The target is a minimum direct gap of 3.80 eV for AlGaIn2O6 (Cm), within 0.01 eV. The corresponding biaxial strain in the (100) plane is located by a sequence of mBJ calculations in VASP. Prior to these calculations, all structures were relaxed with r2SCAN. Within the present scheme, calculations are possible exclusively at -3.6, -2.4, -1.2 and 0 %.

The first run, at 0 %, gives 3.86 eV. The search began at an extreme of the available settings. The value obtained there was too high, which leaves only settings on one side. Of these, -1.2 % is taken next and gives 3.84 eV. From a linear estimate based on the last two runs, the target lies at about -3.6 %. The next run is therefore made at -3.6 %, the nearest available setting, and gives 3.77 eV. A straight line through the last two runs reaches the target at about -2.6 %. The nearest available setting, -2.4 %, gives 3.80 eV. With this result inside the tolerance, the search ends.